The question was at which strain along [100] under uniaxial stress the volume per atom of Al2CuRu (Cmme) came to 13.080 Å³, within 0.020 Å³. This was answered by r2SCAN calculations in VASP. We could run the calculations at -2.4, -1.2, 0, +1.2 and +2.4 %, and at no other settings.

A first calculation at +2.4 % gave 13.362 Å³. The value so far was too high. Since stretching a crystal usually gives it more volume, the next run used +1.2 %, on the side this pointed to, and gave 13.273 Å³.

Fitting a straight line to the last two runs gave about −1.4 %. The closest setting on hand, −1.2 %, was run next and gave 13.092 Å³. The result lay within the tolerance, so the search stopped there.